# Searching crystals of space group P31m for a target longitudinal speed of sound

Which of 13 crystals of space group P31m has a longitudinal speed of sound of 4.113 km/s, within 0.100 km/s? This is found by calculations with SevenNet-0 in SevenNet, one candidate at a time. The volume per atom of each candidate is known from earlier calculations. The values are listed below.

| candidate | volume per atom (Å³) |
|---|---|
| Lu2YBi3O9 | 14.4 |
| GaIn5As2N4 | 19.0 |
| Al3GaIn2P6 | 22.5 |
| HfWN | 13.8 |
| LuY2Bi3O9 | 14.6 |
| Hf2TiSi3C6 | 12.4 |
| PtPb2 | 27.3 |
| Al5GaAs3P3 | 22.2 |
| Al3In3Sb2As3P | 28.0 |
| Al3GaIn2P5N | 20.4 |
| In6Sb2AsP3 | 30.2 |
| TaNb5C3N3 | 11.2 |
| Al5GaAs2N4 | 14.5 |

The choice is guided by earlier results for crystals of space group P31m. In these, a larger volume per atom mostly went with a lower longitudinal speed of sound. The first candidate is Al3GaIn2P6. Its longitudinal speed of sound comes out as 5.829 km/s. The result is too high. A larger volume per atom is therefore sought. In6Sb2AsP3 is chosen (30.2 Å³), and it gives 3.430 km/s. The last two results are joined by a straight line. It meets the target near a volume per atom of 28.0 Å³. So Al3In3Sb2As3P is taken, at 28.0 Å³, and gives 4.154 km/s. The crystal sought has therefore been found.